The task is to find, among 13 crystals of three elements, one with a formation energy of −0.65 eV/atom within 0.03 eV/atom. Candidates are calculated one by one with PBEsol in the unnamed plane-wave code. Known values of the mean atomic mass for all candidates:

| candidate | mean atomic mass (u) |
|---|---|
| TaNbW2 (F-43m) | 160.38 |
| FeCoPt2 (R3m) | 126.23 |
| MgCo6Si6 (P6/mmm) | 42.03 |
| ZrCuN2 (P3m1) | 45.70 |
| GaInGe (P6_3/mmc) | 85.72 |
| Al4CoPd4 (Cm) | 65.84 |
| Nb6BiSb (Pm-3) | 111.02 |
| Ti2NbGe6 (C222) | 69.38 |
| Ni5SiAs (P4/mmm) | 56.64 |
| AgAu2Sn3 (R-3c) | 142.99 |
| ScTaO4 (Pmn2_1) | 48.32 |
| Pb4SeS3 (R-3m) | 125.49 |
| V4SiC3 (P6_3/mmc) | 33.49 |

For crystals of three elements, earlier results link a higher mean atomic mass to a higher formation energy in most cases. The choice of the next candidate follows this trend. The search starts with Pb4SeS3, which gives −0.56 eV/atom. The result is too high. A crystal with a lower mean atomic mass follows, Nb6BiSb at 111.02 u, and gives −0.19 eV/atom. Against the rule of thumb, Nb6BiSb moved the result away from the target. The mean atomic mass alone does not decide the outcome. Since the value lies above the target, GaInGe is chosen next for its lower mean atomic mass of 85.72 u. It yields 0.14 eV/atom. The result for GaInGe moved away from the target, against the rule of thumb, so the mean atomic mass is not all that counts. To lower the result, a crystal with a lower mean atomic mass is taken: ZrCuN2 (45.70 u). Its result is −0.64 eV/atom. Its result meets the target of −0.65 eV/atom within the tolerance, and the search among the crystals ends.